**Selection of films that contain chlorine by ionisation energy**

This memo describes a search among 9 films that contain chlorine for one with an ionisation energy of 7.03 eV, within 0.07 eV. Candidates are calculated one by one with PBE0@PBE in GPAW. Structural relaxation was carried out in advance with r2SCAN, not with the method used for the values reported here. For each candidate, the band gap is already known from previous calculations and is listed below.

| candidate | crystal structure | film | band gap (eV) |
|---|---|---|---|
| Na3BrCl2(110) | I4/mmm | 11.4 Å | 6.660 |
| NaCl(001) | rock salt | 8.4 Å | 7.117 |
| Rb2SnCl6(111) | Fm-3m | 5.8 Å | 5.058 |
| CsClO4(001) | F-43m | 16.2 Å | 8.083 |
| AgCl(001) | rock salt | 8.2 Å | 3.343 |
| KClO3(010) | P2_1/m | 8.4 Å | 7.457 |
| KCl(110) | CsCl type | 15.9 Å | 6.287 |
| Cs2TeCl6(111) | Fm-3m | 18.1 Å | 4.204 |
| BaClF(100) | P4/nmm | 4.3 Å | 7.512 |

The selection relies on a trend seen in earlier results for films that contain chlorine: those with a larger band gap mostly have a higher ionisation energy.

1. The search begins with BaClF(100). Its ionisation energy is calculated as 8.59 eV.
2. To lower the result, the next crystal has a smaller band gap: AgCl(001), at 3.343 eV. Its calculation gives 7.03 eV.

This is the crystal that was sought, and the search ends.